This search covers 12 single layers. The goal is an in-plane Young's modulus of 47.7 N/m within 3.0 N/m, and candidates are calculated one after another using SevenNet-0 in SevenNet 0.13.0. Previous calculations provide the mean nearest-neighbour distance for every candidate:

```
candidate  mean nearest-neighbour distance (Å)
InBiTe3                                   3.02
GeSe                                      2.57
BiSbTe2S                                  2.95
BiBrO                                     2.64
Hf2IBrN2                                  2.42
MgBr2                                     2.65
MoSeS                                     2.46
SnSe                                      2.74
SnSe2                                     2.74
NbO2                                      2.10
HfSe2                                     2.69
MgCl2                                     2.47
```

In earlier results for single layers, candidates with a larger mean nearest-neighbour distance mostly showed a lower in-plane Young's modulus. That trend guides the selection here. First up is BiBrO, with a calculated in-plane Young's modulus of 71.9 N/m. To bring the value down toward the target, we try a larger mean nearest-neighbour distance. SnSe2, at 2.74 Å, gives 33.6 N/m. According to a straight line through the two most recent results, the target corresponds to a mean nearest-neighbour distance of about 2.70 Å. The candidate closest to this value is HfSe2, with 2.69 Å, and it produces 48.1 N/m. This is close enough to the target, and the search among the candidates ends here after three runs.